Calculations with Stillinger-Weber in LAMMPS 22 Jul 2025 determine the pressure at which the mean nearest-neighbour distance of Cd4Te2SeS (Pm) comes to 2.592 Å, within 0.003 Å. The available settings are limited to 0, 1, 2 and 4 GPa.

The search starts at 4 GPa, which gives 2.561 Å.

It is known that pressure usually brings the atoms closer together. The value so far being too low, 1 GPa was chosen next and gave 2.607 Å.

A linear estimate from the last two results puts the target near 2.0 GPa. The closest setting is 2 GPa, which gives 2.591 Å.

This meets the target of 2.592 Å within the tolerance, and the search stops after three runs.

The runs described above are collected below in chronological order.

```json
[
  {"pressure (GPa)": 4, "mean nearest-neighbour distance (Å)": 2.561},
  {"pressure (GPa)": 1, "mean nearest-neighbour distance (Å)": 2.607},
  {"pressure (GPa)": 2, "mean nearest-neighbour distance (Å)": 2.591}
]
```